We search 11 films with (100) faces for a minimum direct gap of 1.082 eV, within 0.070 eV, calculating one candidate at a time with PBEsol+D3(BJ) in SIESTA 5.4.2. We begin from the mean nearest-neighbour distances obtained in earlier calculations, shown for each candidate in the table that follows.

```
candidate         crystal structure                    film  mean nearest-neighbour distance (Å)
La3Ga3S2O7(100)                   –   8 Å, S at the surface                               2.0899
La3Ga3Se2O7(100)                  –  8 Å, Se at the surface                               2.1086
Cd2TeSe(100)                 Pmn2_1                   8.9 Å                               2.6532
In2PBr(100)                  Pmn2_1                   6.2 Å                               2.7176
LaGaO3(100)                       –   8 Å, O at the surface                               2.0297
ZnCdO2(100)                  Pmn2_1                   6.8 Å                               1.9826
ZnO(100)                   P4_2/mnm                  11.0 Å                               1.9028
AlIn2Sb3(100)                 I-4m2                   9.2 Å                               2.7412
ZnHgF4(100)                    Cmmm                   3.5 Å                               2.1076
Zn3SeS2(100)                   Imm2                   9.6 Å                               2.3136
Si3GeO8(100)                   Cmmm                   9.1 Å                               1.7526
```

For films with (100) faces, earlier results indicate that the mean nearest-neighbour distance and the minimum direct gap mostly move in opposite directions, with a larger mean nearest-neighbour distance going with a smaller minimum direct gap. We let this guide the search.

The first candidate is La3Ga3Se2O7(100), whose minimum direct gap comes out at 0.943 eV. That is too low, so the next candidate should have a smaller mean nearest-neighbour distance: LaGaO3(100), with 2.0297 Å, which gives 2.539 eV. The linear estimate from the last two results is a mean nearest-neighbour distance of roughly 2.1017 Å. Among those left, ZnHgF4(100), at 2.1076 Å, is nearest, and its calculation gives 1.090 eV. The search is thus finished after three runs, since this crystal is the one we set out to find.